The task is to find, among 11 crystals that contain nickel, one with a maximum atomic spin moment of 1.18 μB within 0.10 μB. Each candidate is calculated in turn with PBE in VASP 6.6.1.

For each candidate, earlier calculations provide the volume per atom:

```
candidate	volume per atom (Å³)
MnNiH4 (Cmmm)	6.9
LaIn2Ni3 (P-62m)	18.4
V3Ni2Si (Fd-3m)	12.5
Ta2NiSnO8 (C2/m)	14.1
Co3Ni2Pt2 (I4/mmm)	12.4
Ni6Mo2P3 (Pmmn)	11.7
SrCoNi4As3 (Cmcm)	15.2
Ni3Pd2 (C2/m)	12.8
CrNiO2 (P3m1)	9.8
Al6Co2NiIr3 (P-3m1)	12.9
V3Ni5B2 (P4/mbm)	10.5
```

Since earlier results for crystals that contain nickel mostly pair a larger volume per atom with a smaller maximum atomic spin moment, this trend directs the search.

1. For V3Ni2Si, the first candidate, the calculation gives 0.00 μB.
2. To bring the value up, CrNiO2 is taken next, since its volume per atom is smaller (9.8 Å³). The result is 3.13 μB.
3. From the last two results, a linear estimate points to a volume per atom of about 11.5 Å³. Of the remaining crystals, Ni6Mo2P3, at 11.7 Å³, is nearest. It gives 0.00 μB.
4. By a linear estimate from the last two results, the target lies at a volume per atom near 11.0 Å³. Closest among the rest is V3Ni5B2, at 10.5 Å³, which gives 1.15 μB.

The search therefore ends here, after four runs, with the crystal that reaches 1.18 μB.